Tuning the basal-plane phonon-limited resistivity at 300 K of Re (hcp) by pressure

We search for the pressure that brings the basal-plane phonon-limited resistivity at 300 K of Re (hcp) to 13.41 μΩ cm. The tolerance is 0.10 μΩ cm. All runs use PBEsol in the unnamed plane-wave code. Calculations can be done for 0, 2.5, 5, 7.5 and 10 GPa and for no other setting.

First run: at 2.5 GPa, the value is 13.71 μΩ cm.
Too high so far. To find the direction, we try 5 GPa. The result is 13.23 μΩ cm.
No setting meets the target. The results for the neighbours 2.5 GPa and 5 GPa bracket 13.41 μΩ cm, but both miss the tolerance. The nearest is 5 GPa, at 13.23 μΩ cm. Linear interpolation puts the target near 4.1 GPa.